**Searching crystals of space group P4/mmm for one with the wanted elastic constant C13**

I went looking among 14 crystals of space group P4/mmm for one with an elastic constant C13 of 48 GPa (tolerance 6 GPa), running SevenNet with SevenNet-l3i5 on one candidate after another.

The table below lists the volume per atom of each candidate, which I took from earlier calculations.

```
candidate	volume per atom (Å³)
HfNbCN	11.58
Al5Co2Cu3	12.80
Al2GaF9	12.66
Ba2NbInO6	15.04
MnCrSe2	19.07
Sr2YNbO6	15.16
Mg2ZrTiO6	12.70
Ti2MnCo	13.17
TaAl5CuW	15.05
LiCuI2	25.10
RbLaZr2O6	14.73
BaSrRu2O6	13.03
Hf2CN	12.09
RbKBr2	35.08
```

For crystals of space group P4/mmm, previous results suggest that a larger volume per atom tends to mean a lower elastic constant C13, and I picked candidates accordingly.

1. I began with Hf2CN and found an elastic constant C13 of 135 GPa.
2. That was too high. I tried LiCuI2 next, with a volume per atom of 25.10 Å³, which is larger, and found 29 GPa.
3. That was too low. I tried MnCrSe2 next, with a volume per atom of 19.07 Å³, which is smaller, and found 15 GPa.
4. With MnCrSe2 I ended up further from the target, which the rule of thumb didn't predict. Other factors besides volume per atom must matter. I kept going. As the last result was too low, the search moved to a smaller volume per atom and took Ba2NbInO6 (15.04 Å³), giving 74 GPa.
5. A linear estimate from the two latest results gives a volume per atom near 16.82 Å³. I picked Sr2YNbO6, whose volume per atom of 15.16 Å³ is closest, and found 52 GPa.

That makes this the crystal I was after, matching 48 GPa closely enough.